### Selection of a crystal by effective electron mass from crystals of space group Amm2

The aim is to find, among 13 crystals of space group Amm2, one with an effective electron mass of 0.30 mₑ, within 0.02 mₑ. Candidates are calculated one after the other with PBE in Quantum ESPRESSO.

Known values of the band gap, from previous calculations, for all candidates:

| candidate | band gap (eV) |
|---|---|
| Al4As3P | 1.33 |
| Al4SbAsP2 | 0.55 |
| CaZn3Te4 | 1.09 |
| Ba2CaZrHf2O9 | 3.54 |
| PbZrO3 | 2.70 |
| Sr2HfPbO6 | 0.67 |
| La4Se3S2O2 | 0.97 |
| MgZn2CdO4 | 0.81 |
| KLiTa2O6 | 2.52 |
| RbLiTa2O6 | 2.56 |
| KInH2O2 | 1.21 |
| NaLiTa2O6 | 2.62 |
| ZrHf3O8 | 4.46 |

The search is guided by earlier results for crystals of space group Amm2, in which a larger band gap mostly came with a larger effective electron mass. The first candidate is Ba2CaZrHf2O9. Its effective electron mass comes out as 0.62 mₑ. Since the value is above the target, the search moves to a smaller band gap. Al4As3P, at 1.33 eV, yields 0.31 mₑ. With this result inside the tolerance, the crystal is identified and the search is complete after two runs.